Locating a crystal with a set density among crystals of space group I4/mmm

This report covers a search among 13 crystals of space group I4/mmm for a density of 3.2 g/cm³ within 0.3 g/cm³. Each candidate is calculated separately with PBEsol in VASP.

The table below gives the mean atomic mass of every candidate, known in advance.

| candidate | mean atomic mass (u) |
|---|---|
| VSi2 | 35.70 |
| PbC2 | 77.07 |
| ScAl3 | 31.48 |
| Pb | 207.20 |
| CsAuBr3 | 113.92 |
| CaFe2P2 | 42.74 |
| PbO2 | 79.73 |
| SrC2 | 37.21 |
| CaCu2Cl4 | 44.14 |
| AlNi3 | 50.77 |
| Cd3Se | 104.05 |
| ScRu3 | 87.04 |
| Cu2GeCl4 | 48.79 |

Among crystals of space group I4/mmm, a higher mean atomic mass has mostly gone with a higher density in earlier results, and the search uses this to choose the next candidate.

Starting with ScRu3, the calculated density is 9.8 g/cm³.

The result is too high. ScAl3, with a lower mean atomic mass (31.48 u), follows and gives 3.0 g/cm³.

This is the crystal that was looked for, and the search ends.